### Finding a crystal with a set density of states near the Fermi level among films that contain vanadium

Goal: find, among 13 films that contain vanadium, a crystal whose density of states near the Fermi level is 0.62 states/eV per atom give or take 0.02 states/eV per atom. Method: r2SCAN, code: VASP, one crystal per run. Earlier calculations give the mean nearest-neighbour distance for each candidate, as listed below.

| candidate | crystal structure | film | mean nearest-neighbour distance (Å) |
|---|---|---|---|
| Ti2VMoN2(100) | Imm2 | 4.0 Å | 1.9774 |
| NbVCO(11-20) | R3m | 7.6 Å | 1.9883 |
| V2AsC(11-20) | P6_3/mmc | 7.7 Å | 2.1209 |
| Nb2VCN2(110) | I4/mmm | 6.5 Å | 2.0714 |
| VB2(10-11) | – | 8 Å, V at the surface | 1.8714 |
| VO2(100) | P4_2/mnm | 11.3 Å | 1.8487 |
| HfVSi(100) | P4/nmm | 3.6 Å | 2.5227 |
| V2SiC(11-20) | R-3m | 4.3 Å | 2.0618 |
| ZrV2N3(10-10) | P-3m1 | 7.8 Å | 1.9778 |
| Ti5VN6(100) | C2/m | 12.6 Å | 2.0528 |
| VC(001) | rock salt | 22.6 Å | 2.0365 |
| TaVB4(10-11) | – | 8 Å, Ta at the surface | 1.8757 |
| VWGe4(110) | C2/m | 12.2 Å | 2.6206 |

A useful guide for films that contain vanadium: in earlier results, a larger mean nearest-neighbour distance mostly came with a higher density of states near the Fermi level. We choose candidates with this in mind.

We begin with VB2(10-11) and obtain 0.33 states/eV per atom. To bring the value up we choose a larger mean nearest-neighbour distance: V2AsC(11-20) has 2.1209 Å and gives 0.81 states/eV per atom. From the two latest results, a straight line gives a mean nearest-neighbour distance of roughly 2.0221 Å. Among those left, VC(001) is nearest with 2.0365 Å, and its result is 0.55 states/eV per atom. Fitting a straight line to the last two results gives an estimated mean nearest-neighbour distance of 2.0592 Å. V2SiC(11-20), at 2.0618 Å, is the best match left. It yields 0.49 states/eV per atom. This goes against our rule of thumb: V2SiC(11-20) took us away from the target. So the mean nearest-neighbour distance is only a rough guide, and the search goes on. Since we fell short, we look for a larger mean nearest-neighbour distance. Nb2VCN2(110), at 2.0714 Å, gives 0.63 states/eV per atom. That is close enough to 0.62 states/eV per atom, and this crystal is the one we were after.